# Finding the biaxial strain in the (001) plane that gives Al4CuRu (P4/nmm) a chosen density

Problem: find the biaxial strain in the (001) plane for which the calculated density of Al4CuRu (P4/nmm) lies within 0.008 g/cm³ of 4.449 g/cm³. Method: PBE, in the unnamed code. Only the following settings are available for runs: -2, -1, 0, +1 and +2 %.

Starting at 0 %, we find 4.550 g/cm³.

Because stretching a crystal usually lowers its density, a result that is too high points toward +2 %. Running at +2 %, we obtain 4.454 g/cm³.

The value falls within the tolerance, so no further runs are needed. In all, the search took two runs.